This part asks at which share of As replaced by Sn the lattice parameter c of SrCuAs (P6_3/mmc) comes to 8.4740 Å, with a tolerance of 0.0040 Å. To answer this, calculations were run with PET-OMAD-S in UPET 0.3.1. It should be kept in mind that runs are possible only at 0, 4.17, 6.25 and 12.5 %.

Starting at 0 %, the calculated value is 8.4656 Å.

Since the first result was too low and it came from the setting at the very end of the range, the search had to move in the only direction left. This led to 4.17 %, which gave 8.4879 Å. The search ends without a match. The results for 0 % and 4.17 % bracket the target of 8.4740 Å, but both are outside the tolerance, and there is no setting between them. The nearest result is 8.4656 Å, from 0 %. Drawing a straight line between the two results gives an estimate of about 1.6 % for the target.